The task is to find, among 11 crystals with the cubic perovskite structure, one with a maximum atomic spin moment of 1.641 μB, give or take 0.050 μB. Candidates are calculated one by one with PBEsol in Quantum ESPRESSO 7.5. The table that follows sets out the density of states near the Fermi level for each candidate, taken from earlier calculations.

<table>
<tr><th>candidate</th><th>DOS within 0.2 eV of the Fermi level (states/eV per atom)</th></tr>
<tr><td>CaFeO3</td><td>0.21</td></tr>
<tr><td>BaCrO3</td><td>0.67</td></tr>
<tr><td>SrCoO3</td><td>0.65</td></tr>
<tr><td>YFeO3</td><td>0.49</td></tr>
<tr><td>GaFeO3</td><td>0.36</td></tr>
<tr><td>NiHgF3</td><td>0.52</td></tr>
<tr><td>CsTiF3</td><td>0.68</td></tr>
<tr><td>InFeO3</td><td>0.44</td></tr>
<tr><td>SrFeO3</td><td>0.21</td></tr>
<tr><td>SrVO3</td><td>0.31</td></tr>
<tr><td>BaFeO3</td><td>0.22</td></tr>
</table>

Looking at earlier results for crystals with the cubic perovskite structure, a higher density of states near the Fermi level generally comes with a smaller maximum atomic spin moment. This trend, limited to crystals with the cubic perovskite structure, shapes the search. The first candidate is CsTiF3, with a maximum atomic spin moment of 1.345 μB. That is too low, so the next candidate should have a lower density of states near the Fermi level: SrCoO3, with 0.65 states/eV per atom. It gives 1.794 μB. Joining the last two results with a straight line gives a density of states near the Fermi level of about 0.66 states/eV per atom for the target, and among the remaining crystals BaCrO3 (0.67 states/eV per atom) lies nearest. Its result is 1.633 μB. This crystal is the one the search set out to find.